### Finding the share of In replaced by B that gives InAlN2 (Cm) a chosen lattice parameter b

The question is which share of In replaced by B brings the lattice parameter b of InAlN2 (Cm) to 9.5067 Å, within 0.0700 Å. Calculations with PBEsol in GPAW 26.7.0 answer it. Runs are possible only at 0, 33.3, 66.7 and 100 %.

The first run, at 100 %, gives 8.5434 Å. The first setting lay at the edge of the range. The resulting value was too low. The search could only continue in one direction. It continued with 33.3 %. The value there is 9.4766 Å. The result lies within the tolerance. No further runs are needed.